Search over strain along [001] under uniaxial stress for RbBr (rock salt), target effective hole mass 1.318 mₑ within 0.002 mₑ, using PBEsol in VASP 6.6.1. The settings are limited to -3, -2, -1 and 0 %.

Run 1, at -2 %, gives 1.297 mₑ. The result is too low. To find the direction, a run at -3 % follows: 1.206 mₑ.

Away from the target. Switching to the other side, -1 % gives 1.317 mₑ. That meets the target of 1.318 mₑ within tolerance after three runs. Search complete.